At what biaxial strain in its plane does the mean nearest-neighbour distance of TaS2 (single layer) reach 2.4714 Å, within 0.0020 Å? Calculations with PBEsol in GPAW 26.7.0 answer this. The choice of setting is limited to -2.4, -1.2, 0, +1.2 and +2.4 %.

The first run, at 0 %, gives 2.4618 Å. The value so far is too low. Since stretching a crystal usually moves its atoms apart, the next setting is +2.4 %. It gives 2.4818 Å.

A linear estimate from the last two points gives about +1.2 %. We run the closest available setting, +1.2 %, and get 2.4715 Å. That is within the tolerance, so no further run is needed. Total: three runs.